### Searching crystals of space group P-3m1 that contain arsenic for a given c-axis thermal expansion coefficient at 300 K

There are 9 candidates, all crystals of space group P-3m1 that contain arsenic. The goal is a c-axis thermal expansion coefficient at 300 K of 16.3 ×10⁻⁶/K, with a tolerance of 0.2 ×10⁻⁶/K. Calculations use PBEsol in VASP, one crystal at a time. The formation energy of every candidate is known from earlier calculations. It is listed below.

| candidate | formation energy (eV/atom) |
|---|---|
| CaMg2As2 | -0.9426 |
| Mg3As2 | -0.6063 |
| SrMg2As2 | -0.9601 |
| SrCd2As2 | -0.6192 |
| BaCd2As2 | -0.6406 |
| CaBe2As2 | -0.6305 |
| BaMg2As2 | -0.9564 |
| CaCd2As2 | -0.5831 |
| CaZn2As2 | -0.6479 |

For crystals of space group P-3m1 that contain arsenic, formation energy and c-axis thermal expansion coefficient at 300 K tend to rise together. Earlier results show a higher formation energy mostly paired with a larger c-axis thermal expansion coefficient at 300 K. This steers the choice.

CaZn2As2 is calculated first. It gives 18.7 ×10⁻⁶/K.

Too high. CaMg2As2, with a lower formation energy of -0.9426 eV/atom, comes next. It yields 17.8 ×10⁻⁶/K.

The value lies above the target. A candidate with a lower formation energy is needed. SrMg2As2, at -0.9601 eV/atom, gives 16.4 ×10⁻⁶/K.

This is the crystal sought. The search ends.